# In search of the right biaxial strain in the (001) plane: the maximum zone-centre phonon frequency without LO shift of HgBr2 (P4_2/nmc)

The aim here is to find the biaxial strain in the (001) plane at which HgBr2 (P4_2/nmc) attains a maximum zone-centre phonon frequency without LO shift of 167 cm⁻¹, to within 1 cm⁻¹. The answer comes from calculations with rev-vdW-DF2, run in VASP 6.6.1. Calculations are available only at the following settings: -3, -2, -1 and 0 %.

Starting at 0 % gives a value of 161 cm⁻¹.

Since the first run already used an extreme setting and its result came out too low, there was no choice about the direction of the next step. That step was -2 %, with a result of 167 cm⁻¹. That is close enough to the target of 167 cm⁻¹, so the search stops after two runs.